# Target mean nearest-neighbour distance of Ba2TiSi2O8 (P4bm): scan in biaxial strain in the (001) plane

At which biaxial strain in the (001) plane does Ba2TiSi2O8 (P4bm) reach a mean nearest-neighbour distance of 1.8206 Å, within 0.0020 Å? This is determined by calculations with PBE in VASP 6.6.1. Runs exist for 0, +1.5, +3 and +4.5 % only. Other settings are not covered.

The first run, at +1.5 %, gives 1.8101 Å.

The current value is too low. Since stretching a crystal usually moves its atoms apart, the next setting is +4.5 %, which gives 1.8250 Å.

From the last two points, a straight line predicts the target at about +3.6 %. Running at +3 %, the nearest available value, gives 1.8172 Å.

Result: no setting within the tolerance. Neighbouring settings +3 % and +4.5 % give values on either side of 1.8206 Å. The nearer one is +3 %, at 1.8172 Å. Interpolating linearly, 1.8206 Å would be reached at about +3.7 %.